The share of Ga replaced by Al is varied until the density of Ga2TeS2 (I4_1md) equals 3.539 g/cm³ to within 0.050 g/cm³. Each run is a calculation with PBEsol in the unnamed plane-wave code. Calculations are available only at the following settings: 0, 25, 50, 75 and 100 %.

The first run, at 25 %, gives 4.095 g/cm³. The value exceeds the target, but one run alone does not indicate the direction of change. A second calculation at 75 % gives 3.554 g/cm³. This value agrees with the target of 3.539 g/cm³ within the tolerance, so no further run is required.